Calculations with PBEsol in SIESTA 5.4.2 are made one candidate at a time to find which of 8 films with (110) faces that contain oxygen has a minimum direct gap of 3.996 eV, within 0.100 eV. Values of mean nearest-neighbour distance for all candidates are available from previous calculations:

```
candidate     crystal structure                     film  mean nearest-neighbour distance (Å)
CdPdO2(110)                Pmna                    5.3 Å                                2.016
SiO2(110)                     –   12 Å, O at the surface                                1.616
Si4SeO7(110)                  –  12 Å, Se at the surface                                1.673
CaSO4(110)                F-43m                    6.0 Å                                1.619
Si4SO7(110)                   –   12 Å, S at the surface                                1.661
ZnO(110)            zinc blende                    8.1 Å                                1.924
MgZnO2(110)              P4/mmm                    8.4 Å                                2.111
BiVO4(110)             I4_1/amd                   10.3 Å                                1.818
```

Earlier results for films with (110) faces that contain oxygen show that a larger mean nearest-neighbour distance mostly comes with a smaller minimum direct gap. This trend guides the choice of candidates. The calculation for CdPdO2(110), chosen first, gives a minimum direct gap of 0.774 eV. The result is too low. The next candidate, SiO2(110), has a smaller mean nearest-neighbour distance (1.616 Å) and gives 3.961 eV. The search ends here, since this crystal meets the target within the tolerance.